The aim was to find the biaxial strain in the (110) plane at which the volume per atom of Lu2CdSe4 (spinel) came to 27.121 Å³, within 0.030 Å³. The runs used PBEsol in VASP 6.6.1. Only a fixed set of settings was available for the simulations: 0, +0.5, +1 and +1.5 %.

At +0.5 %, the starting point, the result was 26.934 Å³. With the current value too low, the search drew on a basic fact: stretching a crystal usually gives it more volume. Following it, the next run was made at +1.5 % and gave 27.210 Å³. A linear estimate from the last two runs put the target near +1.18 %, so the run was made at +1 %, the closest setting available. It gave 27.071 Å³. Although 27.121 Å³ fell between the values for +1 % and +1.5 %, neither was within the tolerance, and no setting lay between them. +1 % was the closer, giving 27.071 Å³. A straight-line estimate between the pair placed the target at about +1.18 %.